# Crystals that contain indium: which one has the wanted minimum direct gap

Which of 11 crystals that contain indium has a minimum direct gap of 1.58 eV, within 0.07 eV? Candidates are calculated one at a time with r2SCAN using GPAW 26.7.0. For reference, the table gives the mean nearest-neighbour distance of all candidates. The numbers are from earlier calculations.

| candidate | mean nearest-neighbour distance (Å) |
|---|---|
| Ga5InN6 (P3m1) | 1.9753 |
| AlInO3 (P6_3/mmc) | 1.9398 |
| In6AsP5 (C222) | 2.5618 |
| ZnIn2S4 (I-4) | 2.3808 |
| SrIn2P2 (P6_3/mmc) | 2.7235 |
| GaInAs2 (Aem2) | 2.5029 |
| InCdS2Cl (P2/m) | 2.5687 |
| Ti2InAgO6 (I-42m) | 2.0378 |
| Sc4InN5 (Immm) | 2.2363 |
| AlInAsP (Pmm2) | 2.4562 |
| In4As3P (P-43m) | 2.5978 |

The choice of candidate relies on earlier results for crystals that contain indium. In those results, the minimum direct gap is mostly smaller where the mean nearest-neighbour distance is larger. The first candidate is InCdS2Cl. Its minimum direct gap comes out as 1.20 eV. This lies below the target. Next is AlInAsP, whose mean nearest-neighbour distance is smaller, at 2.4562 Å. Its result is 1.57 eV. The search is complete after two runs. This crystal meets the target.